## Selecting crystals that contain sulfur by maximum zone-centre phonon frequency without LO shift

The task is to identify which of 16 crystals that contain sulfur has a maximum zone-centre phonon frequency without LO shift within 20 cm⁻¹ of 220 cm⁻¹, calculating the maximum zone-centre phonon frequency without LO shift with r2SCAN in VASP for one candidate at a time. Earlier calculations give the volume per atom of each candidate, listed below.

| candidate | structure | volume per atom (Å³) |
|---|---|---|
| K6SeS2 | I4/mmm | 35.2 |
| TaS | NiAs type | 15.3 |
| SiS2 | I-42d | 22.3 |
| Cd2HgS3 | I-4m2 | 25.7 |
| PbSnS2 | R-3m | 25.6 |
| TlBiS2 | R-3m | 27.3 |
| Be4CdSe3S2 | I-4m2 | 18.0 |
| LaSCl | P4/nmm | 27.5 |
| Cu2HgGeS4 | I-42m | 19.9 |
| CdS | rock salt | 20.4 |
| Cd4Te3S | Pmm2 | 32.5 |
| Rb2S | antifluorite | 39.2 |
| YS | rock salt | 21.1 |
| CdS | P6_3mc | 25.5 |
| Sn4Se3S | Pm-3m | 26.3 |
| Cu2S | P4_32_12 | 14.6 |

The search draws on a trend seen earlier for crystals that contain sulfur: a larger volume per atom mostly comes with a lower maximum zone-centre phonon frequency without LO shift.

The search begins with Cu2HgGeS4, which gives 373 cm⁻¹. The result exceeds the target. Moving to a larger volume per atom, we take LaSCl (27.5 Å³), which gives 289 cm⁻¹. The last two results, on a straight line, place the target near a volume per atom of 33.7 Å³. We take Cd4Te3S, the closest of the rest at 32.5 Å³, and obtain 253 cm⁻¹. A straight line through the last two results puts the target at a volume per atom of about 37.1 Å³. Of the remaining crystals, K6SeS2 comes nearest (35.2 Å³) and gives 208 cm⁻¹. This value matches the target of 220 cm⁻¹ within the tolerance, so the search ends with this crystal.